Searching crystals that contain nitrogen for a given density

Calculations with rev-vdW-DF2 in CP2K, done one candidate at a time, were used to find which of 15 crystals that contain nitrogen has a density of 6.149 g/cm³, within 0.300 g/cm³.

For guidance, the known mean atomic mass of every candidate is listed below.

| candidate | structure | mean atomic mass (u) |
|---|---|---|
| LuN | rock salt | 94 |
| B2AsN | P-4m2 | 28 |
| Lu2BiN | P4/nmm | 143 |
| LuZrN2 | R-3m | 74 |
| Zr2PN | R-3m | 57 |
| AlIn3N4 | R-3m | 53 |
| ScInN2 | P4/mmm | 47 |
| SiGe3Sn2N8 | Pm | 43 |
| Ti4CN2 | I4/mmm | 33 |
| SrZrN2 | R-3m | 52 |
| HfN | rock salt | 96 |
| SrCN2 | R-3m | 32 |
| RuSnN2 | R3m | 62 |
| TiTaCN | R3m | 64 |
| Ba2VBiN4 | P4mm | 74 |

Among crystals that contain nitrogen, a higher mean atomic mass has mostly gone with a higher density in earlier results, so the search uses that.

The first run, for HfN, gives 13.939 g/cm³. Since the value is too high, a lower mean atomic mass is needed. B2AsN, with 28 u, gives 4.742 g/cm³. Too low. Moving to a higher mean atomic mass, I ran SiGe3Sn2N8 (mean atomic mass 43 u) and got 5.198 g/cm³. Too low, so next a crystal with a higher mean atomic mass: SrZrN2 (52 u), which gives 5.832 g/cm³. Linear estimate from the last two points: mean atomic mass about 57 u. Nearest candidate left: Zr2PN at 57 u. Result: 6.258 g/cm³. This crystal meets the target within the tolerance. Total: five runs.